For Sr2ZrTiO6 (Pmm2), the aim is a lattice parameter b of 8.0010 Å within 0.0050 Å. The pressure is varied, and each setting is calculated with PET-OMat-S in UPET. The calculations are restricted to the following settings: 0, 2, 4, 6 and 8 GPa.

The first run, at 8 GPa, gives 7.9295 Å. With the value too low, the choice of the next setting follows from the fact that pressure usually shortens the lattice parameters. Accordingly, 4 GPa is tried next, and it yields 7.9775 Å. Based on a linear estimate through the last two runs, the target should lie at about 2.0 GPa. At 2 GPa, the nearest available setting, the result is 8.0025 Å. After three runs, the setting 2 GPa gives 8.0025 Å and satisfies the target.